Question for this entry: which of the 11 crystals of space group R-3m that contain tungsten reaches a transverse speed of sound of 2.35 km/s (within 0.09 km/s)? Each candidate gets its own PET-OMAD-S calculation in UPET.

For each candidate I already have the mean atomic mass:

```
candidate  mean atomic mass (u)
TaW6Mo                    172.5
Nb3W                      115.6
RuWN2                      78.2
WMoO6                      47.0
TaWB2                      96.6
TaWGe2                    127.5
TiW4                      156.6
TaW3                      183.1
Nb2WMo2                   112.3
NbW4                      165.7
Nb2V2WC5                   53.2
```

I go by a trend among crystals of space group R-3m that contain tungsten: a higher mean atomic mass usually comes with a lower transverse speed of sound.

For WMoO6, the first candidate, the result is 4.57 km/s. Above target. Next candidate: NbW4, mean atomic mass 165.7 u, which is higher. It gives 2.45 km/s. The linear estimate from the last two results is a mean atomic mass of about 171.3 u. The closest remaining candidate is TaW6Mo, at 172.5 u, which gives 2.46 km/s. With TaW6Mo the result got further from the target, so the mean atomic mass alone does not decide it. To bring the value down I chose TaW3, whose mean atomic mass of 183.1 u is higher. Its result is 2.29 km/s. The result for TaW3, 2.29 km/s, is close enough to 2.35 km/s. That took four runs.